The target is a volume per atom of 15.68 Å³ for Ti2W5 (Fmmm), within 0.01 Å³, and the variable to adjust is the strain along [100] under uniaxial stress. Each run was a calculation with PBEsol in VASP. Only a fixed set of settings was available for the calculations, namely -1, 0, +1 and +2 %, so the answer has to be one of these.

A first run was made at +2 %, and the result is 15.81 Å³.

It is known that stretching a crystal usually gives it more volume. As the result up to this point was too high, this pointed towards 0 %, which gave 15.68 Å³.

This is close enough to 15.68 Å³ to meet the tolerance, and so the search ended.